Calculations with PBEsol in VASP 6.6.1 tell us at which share of O replaced by N the maximum gap near the Fermi level of TiGeO4 (Cmmm) equals 0.8 eV within 0.1 eV. Only the settings 0, 6.25, 12.5 and 25 % are available for a run, and the search stays within them.

We start at 12.5 % and obtain 0.4 eV. This is too low, and a single run does not show which way to go. A second run at 6.25 % gives 0.8 eV. This meets the target of 0.8 eV within the tolerance, after two runs in total.